## Searching among crystals that contain nitrogen for a given density of states near the Fermi level

Calculations with LDA in Quantum ESPRESSO 7.5 are used to search 10 crystals that contain nitrogen for one whose density of states near the Fermi level comes to 0.103 states/eV per atom, allowing a deviation of 0.020 states/eV per atom, with one candidate calculated at a time. Before these calculations were carried out, the crystal structures had been relaxed with a different method, PBE+D3(BJ).

The mean atomic mass of each candidate is already known and is listed in the table below.

| candidate | mean atomic mass (u) |
|---|---|
| LiVNCl (P-6m2) | 27 |
| TaMoBr2N2 (P-6m2) | 77 |
| B3SbN4 (Pmm2) | 26 |
| AlPN2 (P-6m2) | 21 |
| ZnSe3N (C2/m) | 63 |
| ZnGeN2 (P-6m2) | 42 |
| Al2B2SbN3 (P3m1) | 30 |
| AlGaB2N4 (P3m1) | 22 |
| BeSiN2 (P-6m2) | 16 |
| TaMoI2N2 (P-6m2) | 93 |

For crystals that contain nitrogen, earlier results indicate that a higher mean atomic mass mostly comes with a higher density of states near the Fermi level. This relation is used to direct the search. Starting with TaMoI2N2, the calculation gives a density of states near the Fermi level of 0.705 states/eV per atom. With the value too high, the next choice is B3SbN4, which has a lower mean atomic mass of 26 u and gives 0.219 states/eV per atom. The result is too high, so a candidate with a lower mean atomic mass is needed, and BeSiN2, at 16 u, gives 0.104 states/eV per atom. The search therefore ends with this crystal, which matches the target of 0.103 states/eV per atom after three runs.